The search covers 9 crystals of space group P6_422 for a density of 3.2 g/cm³ ± 0.2 g/cm³. Each candidate is calculated separately with PBE in VASP 6.6.1. Known mean atomic mass for all candidates is listed below.

| candidate | mean atomic mass (u) |
|---|---|
| Sb | 121.8 |
| TaSi2 | 79.0 |
| NbSi2 | 49.7 |
| Al2W | 79.3 |
| C | 12.0 |
| WSi2 | 80.0 |
| Sn | 118.7 |
| VSi2 | 35.7 |
| CuW2 | 143.7 |

Among crystals of space group P6_422, a higher mean atomic mass has mostly gone with a higher density in earlier results. The search uses this to choose candidates.

Starting with TaSi2, the calculated density is 8.9 g/cm³. The value is too high. C, whose mean atomic mass is lower at 12.0 u, gives 3.3 g/cm³. The result lies within the tolerance, so the search stops at this crystal.